At what pressure does the minimum direct gap of Ga2BP3 (Imm2) reach 1.15 eV, to within 0.01 eV? We answer this with calculations using r2SCAN in the unnamed code. The choice is restricted to 0, 5, 10 and 20 GPa, since these are the only settings at which a run can be made.

Our first calculation is made at 0 GPa. It gives 1.43 eV.

An extreme setting was used first, and it produced a value above what we want. The search can only go one way from there. The next run, with 10 GPa, gives 1.29 eV.

A linear estimate from the last two runs puts the target near 20.0 GPa. The nearest setting we can use is 20 GPa, and it gives 1.15 eV.

This meets the tolerance, and no further runs are needed.